**Finding the biaxial strain in the (0001) plane that gives MgCdTeS (P3m1) a target band gap**

For MgCdTeS (P3m1), which biaxial strain in the (0001) plane brings the band gap to 0.659 eV, within 0.005 eV? Each trial is a PW91 calculation in SIESTA. The available settings are -3.6, -2.4, -1.2 and 0 %. There are no runs at any other setting.

We start at −3.6 %. That gives 0.568 eV. Too low at an extreme setting means the search can only move one way. The next run uses −2.4 % and returns 0.621 eV. Draw a straight line through the last two points: it hits the target near −1.5 %. We take −1.2 %, the closest setting, and get 0.648 eV. Closer, but not there yet. Further in the same direction, at 0 %, we get 0.662 eV. That meets the target of 0.659 eV within the tolerance, which ends the search.